# Setting the density of Co4AgRh (P-6) by adjusting the biaxial strain in the (10-10) plane

Aim: find the biaxial strain in the (10-10) plane at which Co4AgRh (P-6) has a density of 9.1 g/cm³, within 0.1 g/cm³, using MACE-MPA-0 in MACE 0.3.16. Runs are possible only at 0, +1.5, +3 and +4.5 %.

The first run, at +1.5 %, gives 9.4 g/cm³. The current result is too high. This points to +3 %, because stretching a crystal usually lowers its density, and the run at +3 % gives 9.3 g/cm³. Still short of the target, the search goes further to +4.5 %: 9.1 g/cm³. That is close enough to the target of 9.1 g/cm³, and the search stops after three runs.